**Finding the biaxial strain in the (110) plane that gives RuO2 (rutile) a chosen density**

This section finds the biaxial strain in the (110) plane at which the density of RuO2 (rutile) comes to 6.85 g/cm³, within 0.01 g/cm³, using calculations with MS-B86bl in VASP 6.6.1. Calculations are available only at -0.5, 0, +0.5 and +1 %.

A first run at 0 % yields 6.96 g/cm³. So far the value is too high. It is known that stretching a crystal usually lowers its density, and this points to +1 % as the next setting. The calculation there gives 6.85 g/cm³. That is close enough to the target of 6.85 g/cm³, and the search stops here.